## Selection from crystals that contain carbon for a given longitudinal speed of sound

Goal: among 11 crystals that contain carbon, one with a longitudinal speed of sound of 7.27 km/s, within 0.20 km/s. Candidates run one by one with PBEsol in VASP. Each candidate with its known mean atomic mass:

| candidate | mean atomic mass (u) |
|---|---|
| NbVC2 (P-6m2) | 42 |
| AlSiCN (P3m1) | 20 |
| Mg3GaC (Pm-3m) | 31 |
| TaNbC2 (P4/mmm) | 74 |
| TaMo2C2N (P-3m1) | 68 |
| Si7C (I-42m) | 26 |
| ZrHf2C2N (P3m1) | 81 |
| NbWC (P4/nmm) | 96 |
| TaMoC2 (P4/mmm) | 75 |
| SiC5 (P-3m1) | 15 |
| GePbC2 (P-4m2) | 76 |

Earlier results for crystals that contain carbon show that those with a higher mean atomic mass mostly have a lower longitudinal speed of sound. This guides the choice.

Beginning with TaNbC2, the result is 7.51 km/s.

This is too high, so a crystal with a higher mean atomic mass is taken next: GePbC2, whose mean atomic mass is 76 u. It gives 5.51 km/s.

The value lies below the target, and a candidate with a lower mean atomic mass is taken: TaMoC2 (75 u), which gives 7.23 km/s.

This is the crystal sought, found after three runs.